Target: a volume per atom of 24.851 Å³ (tolerance 0.040 Å³) for Mn2SbPSe6 (R3), adjusted through the biaxial strain in the (0001) plane. Method: rVV10, the unnamed code. Calculations are available only at -2.4, -1.2, 0, +1.2 and +2.4 %.

Starting at 0 %, the calculation gives 24.283 Å³. It is known that stretching a crystal usually gives it more volume. As the value so far is too low, the next run used +2.4 % and yielded 24.858 Å³. With this result inside the tolerance, the search is complete. It required two runs.